## Screening crystals that contain niobium for a target mean nearest-neighbour distance

To find which of 11 crystals that contain niobium has a mean nearest-neighbour distance of 2.5579 Å within 0.0300 Å, candidates are calculated one at a time with PBE in VASP.

The mean atomic mass of each candidate is already known and is listed below:

<table>
<tr><th>candidate</th><th>structure</th><th>mean atomic mass (u)</th></tr>
<tr><td>Ba2NbAlO6</td><td>P4/mmm</td><td>49</td></tr>
<tr><td>Nb3W2Mo</td><td>P3m1</td><td>124</td></tr>
<tr><td>Nb2O5</td><td>C2/c</td><td>38</td></tr>
<tr><td>Ti2TaNbO8</td><td>C222</td><td>41</td></tr>
<tr><td>Nb3SnS8</td><td>P-4m2</td><td>54</td></tr>
<tr><td>NbGaPb2O6</td><td>P4/mmm</td><td>67</td></tr>
<tr><td>Hf3Nb3CN5</td><td>P3m1</td><td>75</td></tr>
<tr><td>Nb4FeSi</td><td>P4/mcc</td><td>76</td></tr>
<tr><td>Nb4CoP</td><td>P4/mcc</td><td>77</td></tr>
<tr><td>Zr2TiNbO8</td><td>P-4m2</td><td>38</td></tr>
<tr><td>NbSb2AsO10</td><td>Amm2</td><td>41</td></tr>
</table>

Earlier results for crystals that contain niobium show that those with a higher mean atomic mass mostly have a larger mean nearest-neighbour distance. This guides the choice of the next candidate.

The calculation for Zr2TiNbO8, the first candidate, gives 2.0230 Å. To bring the value up, a crystal with a higher mean atomic mass is chosen: Nb4CoP, at 77 u. It gives 2.5655 Å. That matches the target of 2.5579 Å, and the search stops with this crystal.